Goal: among 15 crystals of space group Im-3m, find one whose maximum zone-centre phonon frequency without LO shift is 138 cm⁻¹, allowing 10 cm⁻¹ either way. We run MACE-MPA-0 in MACE 0.3.16 for one candidate at a time. Earlier calculations give the mean nearest-neighbour distance for each candidate:

```
candidate,mean nearest-neighbour distance (Å)
Al7Pd3,2.570
Cs4SnPb3Br12,3.232
Ti4Co7Si6,2.388
Ti3AlCo4,2.547
CoRu7,2.630
Ca3Cd8,3.088
Li4TiNb3,2.683
Mn3FeRu12,2.664
NbMo7,2.750
Mn3FeNi12,2.510
Fe4Co3Ni,2.475
NiRu7,2.630
CoW7,2.723
NbIn7,3.163
Ta4Co7Ge6,2.481
```

Earlier results for crystals of space group Im-3m show that those with a larger mean nearest-neighbour distance mostly have a lower maximum zone-centre phonon frequency without LO shift. We use that to pick the next candidate.

1. Our first calculation is for NiRu7. The result is 200 cm⁻¹.
2. To bring the value down, we choose a crystal with a larger mean nearest-neighbour distance, namely NbMo7 (2.750 Å). The result is 252 cm⁻¹.
3. For NbMo7, the value went the wrong way despite the rule of thumb. Clearly the mean nearest-neighbour distance does not tell the whole story, but we keep going. To bring the value down, we choose a crystal with a larger mean nearest-neighbour distance, namely Ca3Cd8 (3.088 Å). The result is 156 cm⁻¹.
4. A linear estimate from the last two results points to a mean nearest-neighbour distance of roughly 3.151 Å. The closest remaining candidate is NbIn7, at 3.163 Å, which gives 133 cm⁻¹.

This is close enough to the target of 138 cm⁻¹, so the search ends with this crystal after four runs.